**A search for a set Young's modulus across crystals of space group P-6m2**

We search 14 crystals of space group P-6m2 for a Young's modulus of 109 GPa within 20 GPa, running PET-OMat-S in UPET on one candidate after another. We already know the mean nearest-neighbour distance of each candidate from earlier calculations, listed here.

```
candidate,mean nearest-neighbour distance (Å)
Cu2TeSe,2.64
Cd2Ni6HgPb3,2.66
NbMo3N4,2.18
HfNbAl3C4,2.08
LaLuO3,2.30
Co6NiPt,2.48
Nb5MoN6,2.21
CaYbMg4,3.18
Cu6PtRh,2.59
SrMgGe,2.96
Ba2AgAuP2,2.88
Fe2SiGe,2.41
InCuSn2,2.77
TiZnIn2N4,2.07
```

Within crystals of space group P-6m2, a larger mean nearest-neighbour distance mostly means a lower Young's modulus, as earlier results show. This trend steers the selection.

The first candidate is Cu6PtRh, with a Young's modulus of 140 GPa.

To bring the value down, we pick a crystal with a larger mean nearest-neighbour distance, Cd2Ni6HgPb3 at 2.66 Å. It gives 103 GPa.

This crystal fits the target of 109 GPa, and the search stops here.